## Locating the strain along [001] under uniaxial stress at which HfTiO4 (I4_1md) attains a prescribed volume per atom

This section follows a search for the strain along [001] under uniaxial stress that gives HfTiO4 (I4_1md) a volume per atom of 11.57 Å³, within 0.01 Å³, the volume per atom being calculated with HSE06 in the unnamed plane-wave code. The calculations, however, can be carried out only at the settings 0, +1.2, +2.4 and +3.6 %, and the answer must therefore be sought among these values.

A first calculation at 0 % yields 11.43 Å³. It is known that stretching a crystal usually gives it more volume. With the current value too low, this fixes the side on which the search must continue, and the run with +1.2 % returned 11.48 Å³.

The last two runs, joined by a straight line, suggest that the target is reached at about +3.4 %. We therefore take +3.6 %, the nearest setting, and obtain 11.57 Å³. That is close enough to 11.57 Å³, so no further run is needed.